This search targets a formation energy of -1.38 eV/atom (within 0.10 eV/atom) among 12 crystals of space group Pmm2. I calculate candidates one by one with LDA in VASP. The table gives the mean nearest-neighbour distance of every candidate, as obtained in earlier calculations.

\begin{tabular}{lr}
\hline
candidate & mean nearest-neighbour distance (Å) \\
\hline
ZrTiMo2N4 & 2.1289 \\
Si3Sn4Pb & 2.5965 \\
Fe3Co4Pd4Pt & 2.5573 \\
KLaZr2O6 & 2.1662 \\
LiInTeO & 2.2533 \\
Zr2HfTiO8 & 1.9962 \\
KTiSeS & 2.5050 \\
ZrTiW2Si4 & 2.5722 \\
PtRu3 & 2.6345 \\
AgPtMo2 & 2.6974 \\
Cd4Se3S & 2.5556 \\
TiSnPb2O6 & 2.0352 \\
\hline
\end{tabular}

For crystals of space group Pmm2, earlier results indicate that the formation energy is mostly higher where the mean nearest-neighbour distance is larger. This guides my choice.

ZrTiW2Si4 is calculated first and gives -0.32 eV/atom.

The result exceeds the target. I therefore choose LiInTeO, whose mean nearest-neighbour distance is smaller at 2.2533 Å, and obtain -1.07 eV/atom.

The last two results, joined by a straight line, place the target at a mean nearest-neighbour distance of roughly 2.1215 Å. I take ZrTiMo2N4, whose mean nearest-neighbour distance of 2.1289 Å is closest, and obtain -1.32 eV/atom.

This crystal is the one sought, as its value is close enough to -1.38 eV/atom to meet the tolerance.